At what strain along [001] under uniaxial stress does the minimum direct gap of SiGe3Sn2N8 (Pm) reach 1.768 eV, within 0.006 eV? Calculations with SCAN in VASP 6.6.1 answer this question. The structures used here come from an earlier relaxation with r2SCAN. The settings open to calculation are -2, -1, 0, +1 and +2 %.

We begin at -1 %. The result is 1.831 eV. With the value above the target, a probe at -2 % follows. It returns 1.849 eV.

By a linear estimate, the target lies at about +2.5 %. The closest setting we can use is +2 %, which gives 1.730 eV. A linear estimate from the last two runs puts the target near +0.7 %. We run at +1 %, the closest available setting, and obtain 1.772 eV. The tolerance is satisfied. The search therefore ends.

The following table gathers the runs just described. Their order is the order of execution.

```
strain (%)  minimum direct gap (eV)
-1                            1.831
-2                            1.849
2                             1.730
1                             1.772
```